Which of these 14 crystals that contain magnesium has a formation energy of -0.552 eV/atom, give or take 0.100 eV/atom? We work through them one by one with PBEsol runs in VASP.

From earlier calculations we already know the mean nearest-neighbour distance for every candidate. Here they are:

```
candidate,structure,mean nearest-neighbour distance (Å)
MgSn2As2,R-3m,2.77
Lu2MgHfO6,R3,2.08
MgZn2SnO4,P3m1,2.01
MgNiF4,Cmmm,1.99
MgMn4O8,R-3m,1.92
MgCu3HgS5,R3m,2.28
CaMg3CdO5,Imm2,2.17
BaLi2MgAsPO8,P3,1.80
MgAl2AgAu2,P-3m1,2.69
Cs2Mg2SbP,P4mm,3.05
Mg4TiSnO8,P2/m,2.01
Mg3Ag13,P4mm,2.86
MgHg2Te2S,Imm2,2.66
Mg3Zn3Te5Se,P31m,2.61
```

In earlier results for crystals that contain magnesium, those with a larger mean nearest-neighbour distance mostly showed a higher formation energy. So we lean on the mean nearest-neighbour distance when choosing.

We started with MgSn2As2. Its formation energy comes out at -0.249 eV/atom. The last result is above the target, so the search moves to a smaller mean nearest-neighbour distance. MgAl2AgAu2, with 2.69 Å, gives -0.413 eV/atom. From a straight line through the last two results, we'd want a mean nearest-neighbour distance near 2.62 Å. Mg3Zn3Te5Se comes nearest (2.61 Å) and gives -0.619 eV/atom. That matches -0.552 eV/atom within the tolerance, so this is our crystal.